This section seeks the pressure at which Ba3P (P6_3/mcm) attains a mean nearest-neighbour distance of 3.028 Å, to within 0.006 Å, using r2SCAN+SOC as implemented in the unnamed plane-wave code. Calculations are available only at 0, 2, 4 and 6 GPa, so the answer can be given only in terms of these settings.

The search begins at 4 GPa, where the calculation yields 3.054 Å. It is established that pressure usually brings the atoms closer together. As the value found up to this point is too high, the search continued at 6 GPa, where the calculation gave 3.027 Å.

No further calculation is required, as this result already lies within the tolerance. If one interpolates between the runs, exactly 3.028 Å is expected at about 5.93 GPa.